**Finding one of the crystals of space group P4/mmm with the wanted elastic constant C44**

Our aim was to identify, among 10 crystals of space group P4/mmm, a crystal with an elastic constant C44 of 27 GPa to within 6 GPa. Each candidate's elastic constant C44 was calculated in turn with PBE in Quantum ESPRESSO. Earlier calculations have already given the mean nearest-neighbour distance for every candidate, and these values are collected in the following table.

```
candidate,mean nearest-neighbour distance (Å)
Al2PtRh,2.6315
Ba2NbAlO6,2.1511
NaLaBiI,3.2913
Zr2CN,2.3230
Hf2CN,2.2978
TaRuC2,2.1979
YAlN2,2.2951
MnPd,2.7171
LuAlN2,2.2397
NaLiLa2Se4,2.9317
```

Since earlier work on crystals of space group P4/mmm found that a larger mean nearest-neighbour distance usually accompanies a lower elastic constant C44, the candidates were chosen with this in mind.

Our starting point was Ba2NbAlO6, for which the calculation gave 116 GPa. The result was too high. We therefore chose a candidate with a larger mean nearest-neighbour distance, Al2PtRh with 2.6315 Å, and obtained 89 GPa. With the value above the target, we moved to MnPd, whose mean nearest-neighbour distance of 2.7171 Å is larger, and found 83 GPa. Since the value lay above the target, the next candidate was NaLiLa2Se4, which has a larger mean nearest-neighbour distance of 2.9317 Å, and its calculation returned 17 GPa. No crystal matching the target of 27 GPa was found. According to the rule that steered the search and the values computed so far, the wanted crystal would have a mean nearest-neighbour distance somewhere between 2.7171 Å and 2.9317 Å, and the untried candidates all lie outside this window. The result closest to it was NaLiLa2Se4's, at 17 GPa, after four runs in all.